Goal: a band gap of 2.59 eV ± 0.01 eV for ScTaO4 (Cmmm), by varying the biaxial strain in the (100) plane. Calculations: PBEsol, FLEUR. Runs can be made at -3, -2, -1 and 0 % only.

Start at −1 %, which gives 2.56 eV.

This is too low. To find the direction, a second run at −3 % gives 2.50 eV.

A straight line through the last two runs reaches the target near 0.0 %. The nearest available setting, 0 %, gives 2.59 eV.

This lies within the tolerance. Done after three runs.